Sought: the biaxial strain in the (010) plane at which In2Ge2O7 (C2/m) has a volume per atom of 13.4 Å³, within 0.1 Å³. Calculations with PET-MAD-S 1.6 in UPET 0.3.1. The available settings are limited to 0, +1.2, +2.4 and +3.6 %.

At 0 % the value is 13.0 Å³. +1.2 % comes next, because the value is too low and stretching a crystal usually gives it more volume. It yields 13.1 Å³. Right direction, not far enough. Next +2.4 %: 13.2 Å³. Correct direction but too small a step. Run at +3.6 % gives 13.4 Å³. That matches 13.4 Å³ within tolerance, and the search stops here, after four runs.

Below are all runs, in the order they were made.

```
strain (%)  volume per atom (Å³)
0                           13.0
1.2                         13.1
2.4                         13.2
3.6                         13.4
```